Searching among crystals of three elements for a target Debye temperature

We search among 12 crystals of three elements for a crystal with a Debye temperature of 298.20 K, within 30.00 K. We calculate the Debye temperature for one candidate at a time with PBE+D3(BJ) in Quantum ESPRESSO 7.5. For each candidate, the mean nearest-neighbour distance is known from earlier calculations, as the following table shows.

| candidate | structure | mean nearest-neighbour distance (Å) |
|---|---|---|
| Cs2HgSe | Heusler | 3.703 |
| Ga2AsP | P-4m2 | 2.392 |
| In2AsP | P-4m2 | 2.583 |
| Na2MgF4 | I4/mmm | 2.025 |
| B2PN | Cm | 1.610 |
| Zn3SeS2 | C222 | 2.385 |
| Ca2LiTl | Heusler | 3.285 |
| Ca2LiIn | Heusler | 3.289 |
| ZnSiN2 | R3m | 1.778 |
| RbCdBr3 | cubic perovskite | 2.980 |
| GaBP2 | R3m | 2.067 |
| Li2MgO2 | P-3m1 | 1.946 |

The choice of candidates follows a trend seen in earlier results for crystals of three elements. In these, a larger mean nearest-neighbour distance usually comes with a lower Debye temperature. The first candidate is Li2MgO2, whose Debye temperature comes out at 933.08 K. The result lies above the target, which points to Ca2LiIn with its larger mean nearest-neighbour distance of 3.289 Å. It yields 290.00 K. The value matches the target of 298.20 K within the tolerance, so this crystal ends the search after two runs.